## Finding the biaxial strain in the (001) plane that gives Cu2AuSn (Amm2) the in-plane stress we want

We now use UPET and PET-OMat-S to find out at what biaxial strain in the (001) plane the in-plane stress of Cu2AuSn (Amm2) comes to -0.47 GPa, allowing a tolerance of 0.07 GPa. Runs are possible at -1, -0.5, +0.5 and +1 %, and at no other settings in between or beyond these.

The first run, at +1 %, gives 0.60 GPa.

At the moment the value is too high. It helps to recall that more stretching needs more tensile stress. Following this, we choose -0.5 %, and the result is -0.35 GPa.

The direction was right and the step too small, so we try -1 % next. It gives -0.69 GPa.

Neither -1 % nor -0.5 % gives a result within the tolerance, even though the target of -0.47 GPa lies between them and they are adjacent settings. The closest result is -0.35 GPa, from -0.5 %. If we join the two results with a straight line, the target is reached at about -0.68 %.